The transverse strain of SiC (R3m) depends on the strain along [1-100] under uniaxial stress. Runs with r2SCAN in VASP 6.6.1 are used to find where it comes to −0.199 %, within 0.020 %. Runs can only be done at -1.6, -0.8, +0.8 and +1.6 %. Nothing in between is available.

A first run at −1.6 % gives a value of 0.226 %. The value so far is too high. Since a crystal that is stretched in one direction usually shrinks across it, the next run moves to −0.8 %, which gives 0.110 %.

Joining the last two results by a straight line gives about +1.33 % for the target. At +1.6 %, the nearest setting, the result is −0.206 %. This meets the tolerance, which ends the search after three runs.